The question is which of 11 crystals of space group P-43m has an isotopically pure lattice thermal conductivity at 300 K of 24 W/(m K) within 2 W/(m K). To answer it, we calculate the isotopically pure lattice thermal conductivity at 300 K with PBEsol in VASP 6.6.1, taking the candidates one by one.

Earlier calculations provide the Debye temperature for each of the candidates, and we collect these values in the table that follows.

| candidate | elastic Debye temperature (K) |
|---|---|
| Ga3InP4 | 386.58 |
| GaAl3As4 | 365.64 |
| Zn4Te3S | 244.72 |
| Al3InSb4 | 252.81 |
| In4SbP3 | 255.62 |
| In4AsP3 | 278.24 |
| MgBe3Se4 | 364.16 |
| In4BiP3 | 231.89 |
| B4P3N | 1167.74 |
| NbCu3Se4 | 246.60 |
| Al3BAs4 | 422.54 |

Earlier results for crystals of space group P-43m show that those with a higher Debye temperature mostly have a higher isotopically pure lattice thermal conductivity at 300 K, and this guides our choice among the candidates.

Our first choice is Al3BAs4, for which we obtain 62 W/(m K).

This is too high, so a crystal with a lower Debye temperature is chosen next: In4BiP3, with a Debye temperature of 231.89 K. It gives 8 W/(m K).

If we draw a straight line through the last two results, the target falls at a Debye temperature of roughly 288.38 K. The closest remaining candidate is In4AsP3, at 278.24 K, which yields 39 W/(m K).

As the last result is too high, we pick Zn4Te3S, whose Debye temperature of 244.72 K is lower, and find 10 W/(m K).

Since the value is too low, the search turns to a higher Debye temperature, choosing In4SbP3 (255.62 K). It gives 17 W/(m K).

At this point the search can go no further. The rule we have followed, together with what the calculations have shown, puts the Debye temperature of the wanted crystal somewhere between 255.62 K and 278.24 K, yet none of the remaining candidates lies there. Of everything computed in the five runs, the value for In4SbP3 came closest, at 17 W/(m K).